# Solution: choosing one of the crystals of four elements by its longitudinal speed of sound

I want to find, among 12 crystals of four elements, one with a longitudinal speed of sound of 4.5 km/s within 0.1 km/s. Each candidate is calculated separately with PET-OMat-S in UPET 0.3.1.

Earlier calculations give the mean nearest-neighbour distance of each candidate, as listed below.

```
candidate    structure  mean nearest-neighbour distance (Å)
Ba2TiMoO6        Fm-3m                                 2.18
Nb4WCN4           P3m1                                 2.21
VCo2SiGe          Cmcm                                 2.33
ZnIn2Te3Se          Cm                                 2.63
HfTiV2O8            Pm                                 1.84
ZrTaAlC          P-3m1                                 2.40
In3Ni6Cu2Ag      P-6m2                                 2.54
ZrMoSiC            R3m                                 2.30
ZrHf2Sn3N8        C2/m                                 2.14
NiPdPtRu          Pmmm                                 2.70
CsYV2O6         P4/mmm                                 2.10
YGaInAs3          C2/m                                 2.78
```

In earlier results for crystals of four elements, the longitudinal speed of sound is mostly lower when the mean nearest-neighbour distance is larger. This tells me which candidate to try.

For YGaInAs3, my first candidate, I obtain 3.8 km/s. The result is below the target. Next I try ZnIn2Te3Se, whose mean nearest-neighbour distance is smaller (2.63 Å), and obtain 2.9 km/s. The value for ZnIn2Te3Se moved the wrong way. The mean nearest-neighbour distance is clearly not the only thing that counts, and I continue. To bring the value up I need a smaller mean nearest-neighbour distance, so I calculate ZrMoSiC (2.30 Å) and find 5.6 km/s. A linear estimate from the last two results gives a mean nearest-neighbour distance of about 2.43 Å. The closest remaining candidate is ZrTaAlC (2.40 Å), which yields 5.8 km/s. Contrary to the rule of thumb, ZrTaAlC brings me further from the target. I note that the mean nearest-neighbour distance is not all that counts and carry on. To bring the value down I need a larger mean nearest-neighbour distance, so I calculate In3Ni6Cu2Ag (2.54 Å) and find 4.5 km/s. That matches the target of 4.5 km/s within the tolerance, so I stop here.